This exercise finds the biaxial strain in the (001) plane giving GaAlN2 (P-4m2) a volume per atom of 11.37 Å³, within 0.01 Å³. All runs are PET-OMat-S calculations in UPET 0.3.1. The choice of settings is limited to 0, +0.8, +1.6 and +2.4 %.

Starting at 0 % gives 11.19 Å³. The value so far is too low. Since stretching a crystal usually gives it more volume, the next run uses +0.8 %. It gives 11.28 Å³.

From the last two runs, a linear estimate gives roughly +1.60 %. The nearest setting is +1.6 %, with a result of 11.37 Å³. The value is close enough to the target, so the search ends after three runs.